# Using the pressure to reach a target density for Ba2LaRuO6 (R-3)

The task: find the pressure at which Ba2LaRuO6 (R-3) has a density of 6.51 g/cm³, give or take 0.01 g/cm³. Calculations with PBE, run in VASP, will answer it. You cannot pick any value you like here. Runs are possible at 0, 1.5, 3 and 4.5 GPa, and at no other settings.

Our first try is at 4.5 GPa, and it gives 6.59 g/cm³. So far the value is too high. Since pressure raises the density, the next setting should lie on the side this points to, so we try 3 GPa. It gives 6.52 g/cm³. We are now within the tolerance, which ends the search after two runs.